Suppose we need the density of YAl2InN4 (P3m1) to be 5.05 g/cm³, within 0.02 g/cm³. We find the biaxial strain in the (0001) plane that achieves this by calculating with PBEsol in VASP at one setting after another. Only a fixed set of settings is available for the runs, namely -3, -1.5, 0, +1.5 and +3 %.

A first run at −1.5 % returns 4.94 g/cm³.

The result so far is too low. Since stretching a crystal usually lowers its density, the next setting should lie on the side that corrects this, so we ran −3 %, which gave 5.04 g/cm³.

This meets the target within the tolerance, and the search stops here. All together, two runs were made.